Target for this search: a mean nearest-neighbour distance of 2.693 Å for CeAg2As2 (P-3m1), within 0.001 Å, set by choosing the biaxial strain in the (10-10) plane. The runs are done with PET-OMat-S+D3(BJ) in UPET. The available settings are -1.5, -1, -0.5 and 0 %, and runs at settings in between are not possible.

Starting at 0 %, the calculation gives 2.699 Å.

At present the value is too high. Physics tells us that stretching a crystal usually moves its atoms apart, so −1 % comes next. Its result is 2.687 Å.

Using a straight line through the two latest results gives about −0.50 %, and the run at −0.5 %, the nearest setting, gives 2.693 Å.

That is close enough to 2.693 Å, and the search stops after three runs.